The question was at which pressure the volume per atom of MgHgH3F (Amm2) reached 11.2 Å³, within 0.1 Å³. I answered it with calculations using PW91 in SIESTA 5.4.2. The set of settings open to calculation was 0, 2, 4 and 8 GPa, and nothing else.

The starting point was 2 GPa, and the run there gave 11.7 Å³.
The result so far was too high, and pressure lowers the volume per atom. That pointed to 8 GPa as the next setting, which gave 10.6 Å³.
From a linear estimate based on the last two runs, the target lay at about 4.7 GPa. I used 4 GPa, the nearest setting available, and got 11.3 Å³.
That matched the target of 11.2 Å³ within the tolerance, so I stopped.